### What pressure gives TiB2 (P6/mmm) the mean nearest-neighbour distance we want?

The question here is which pressure brings the mean nearest-neighbour distance of TiB2 (P6/mmm) to 1.962 Å, within 0.001 Å. We answer it with PBE calculations in ABINIT. The choice is limited to the settings that can actually be calculated, namely 0, 2.5, 5 and 7.5 GPa.

The search opens at 7.5 GPa, with a result of 1.945 Å. The value so far is too low. Since pressure usually brings the atoms closer together, the next setting to try is 5 GPa, which gives 1.950 Å.

A linear estimate from the last two runs points to about -1.0 GPa. The nearest setting we can use is 0 GPa, and it gives 1.962 Å. That is within the tolerance, so the search ends here after three runs.